**Finding a target density among crystals that contain aluminium**

Out of 9 crystals that contain aluminium, we look for a crystal whose density comes to 8.2 g/cm³, allowing 0.2 g/cm³. Its density is computed candidate by candidate with PET-MAD-S 1.6 in UPET. For each candidate, the mean atomic mass is known in advance, as shown in the following table.

<table>
<tr><th>candidate</th><th>structure</th><th>mean atomic mass (u)</th></tr>
<tr><td>Al3Pd4Ge</td><td>R3</td><td>72.41</td></tr>
<tr><td>Al5In3As8</td><td>P3m1</td><td>67.42</td></tr>
<tr><td>AlAuPt10As2</td><td>Pmmm</td><td>166.04</td></tr>
<tr><td>TiAl3</td><td>I4/mmm</td><td>32.20</td></tr>
<tr><td>GaAlN2</td><td>Pm</td><td>31.18</td></tr>
<tr><td>LiTaAlP3</td><td>Ama2</td><td>51.30</td></tr>
<tr><td>Al2GaInP4</td><td>Cm</td><td>45.30</td></tr>
<tr><td>AlAg12SiSb2</td><td>Fmm2</td><td>99.56</td></tr>
<tr><td>LuAlO3</td><td>P6_3/mmc</td><td>49.99</td></tr>
</table>

In earlier results for crystals that contain aluminium, a higher mean atomic mass has mostly been accompanied by a higher density. We use this trend to decide which of the candidates to examine.

We start with AlAg12SiSb2, for which the calculation gives 9.1 g/cm³. Since the value lies above the target, we turn to a crystal with a lower mean atomic mass, namely Al3Pd4Ge with 72.41 u, and obtain 8.2 g/cm³. This is within the tolerance around the target of 8.2 g/cm³, so the crystal sought has been found.